# Searching among crystals that contain niobium for a target density

We search 11 crystals that contain niobium for one with a density of 6.345 g/cm³ to within 0.200 g/cm³. Candidates are calculated one after another using r2SCAN in VASP. The following table gives the mean atomic mass, which is known for all candidates.

| candidate | structure | mean atomic mass (u) |
|---|---|---|
| NbSi3Ge2C2 | Cmm2 | 43.31 |
| NbRuBi | half-Heusler | 134.32 |
| Ti2NbSi2Ge | P2/m | 52.91 |
| Nb7Co6 | R-3m | 77.23 |
| LaNb2AlO8 | Cm | 39.97 |
| Ti2NbVO8 | Pmmm | 30.63 |
| Zr2TiNb3 | P-6m2 | 84.84 |
| Ta5Nb | P2/m | 166.28 |
| TaNb2SbO10 | Pm | 46.32 |
| ScNbO4 | I-4m2 | 33.64 |
| TaNbMoP3 | Amm2 | 77.12 |

For crystals that contain niobium, earlier results indicate that the density is mostly higher when the mean atomic mass is higher. The search makes use of this.

1. Starting with Ta5Nb, we obtain a density of 15.256 g/cm³.
2. This is too high, so a crystal with a lower mean atomic mass comes next: Ti2NbSi2Ge, whose mean atomic mass is 52.91 u. It gives 5.646 g/cm³.
3. The value falls short of the target, so we turn to a higher mean atomic mass and calculate TaNbMoP3 (77.12 u), which yields 8.325 g/cm³.

For the wanted crystal, the guiding rule and the computed results point to a mean atomic mass in the range from 52.91 u to 77.12 u. None of the candidates not yet tried lies within that range, and so the search stops after the three runs. The nearest value we obtained was 5.646 g/cm³, for Ti2NbSi2Ge.